What we set out to find was the biaxial strain in the (0001) plane that brought the effective hole mass of MgAl2O4 (R3m) to 1.677 mₑ within 0.020 mₑ, using LAK calculations in VASP 6.6.1. Only the settings -1.5, -1, -0.5 and 0 % are admissible for the calculations.

We started at 0 % and got 2.079 mₑ. That first run, at the outermost setting, gave a value that was too high. Nothing lay past it, so we went the other way to -1 %, and the result was 1.749 mₑ.

Since the last step had not gone far enough, we went on past it to -1.5 %. That gave 1.670 mₑ. That landed within the tolerance, which ended the search. Interpolated between the runs, the exact value of 1.677 mₑ sat at about -1.456 %.